## Control of volume per atom in CuPd (CsCl type) by pressure

We determine, with LDA calculations in SIESTA, the pressure that brings the volume per atom of CuPd (CsCl type) to 12.34 Å³ within 0.04 Å³. Calculations are available only at 0, 4, 8, 12 and 16 GPa.

The first run, at 16 GPa, gives 11.75 Å³. Given that pressure lowers the volume per atom and that the present value is too low, the next run uses 12 GPa. Its result is 11.92 Å³.

The target is not yet reached in this direction. At 4 GPa, further on, the value is 12.32 Å³. With this result inside the tolerance, the search is complete after three runs.